The task is to find the share of P replaced by As at which Mg2PBr (P-6m2) has a lattice parameter c of 5.3679 Å, to within 0.0050 Å. The calculations use PBEsol in Quantum ESPRESSO 7.5. The calculations can be set up for the following settings and no others: 0, 33.3, 66.7 and 100 %.

At 66.7 %, the first calculation yields 5.4020 Å. Too high, but a single point does not tell the direction. The second run, at 33.3 %, gives 5.3674 Å. This falls within the tolerance. The search is complete after two runs.